This entry searches 10 films with (111) faces for a surface energy of 1.842 J/m², within 0.060 J/m². Each candidate is calculated in turn with MACE-MPA-0 in MACE.

Below is the mean nearest-neighbour distance for every candidate. These values were calculated earlier.

| candidate | crystal structure | film | mean nearest-neighbour distance (Å) |
|---|---|---|---|
| Te(111) | Pm-3m | 14.5 Å | 3.11 |
| AlCo3(111) | Cu3Au type | 8.1 Å | 2.44 |
| Al2Au(111) | antifluorite | 17.3 Å | 2.60 |
| Na2S(111) | antifluorite | 3.8 Å | 2.84 |
| MnPt3(111) | Cu3Au type | 15.6 Å | 2.76 |
| AlFe3(111) | Cu3Au type | 10.4 Å | 2.51 |
| TiNi3(111) | Cu3Au type | 8.2 Å | 2.49 |
| Al3Rh(111) | Cu3Au type | 8.9 Å | 2.59 |
| Cd3Ni(111) | Cu3Au type | 4.7 Å | 2.72 |
| Co3Au(111) | Cu3Au type | 4.2 Å | 2.46 |

Among films with (111) faces, those with a larger mean nearest-neighbour distance mostly have a lower surface energy. The search uses this as a guide. The first candidate is Cd3Ni(111). Its surface energy comes out at 0.484 J/m². Too low. AlCo3(111) is chosen next for its smaller mean nearest-neighbour distance of 2.44 Å. The result is 1.880 J/m². This crystal is the match. The search took two runs.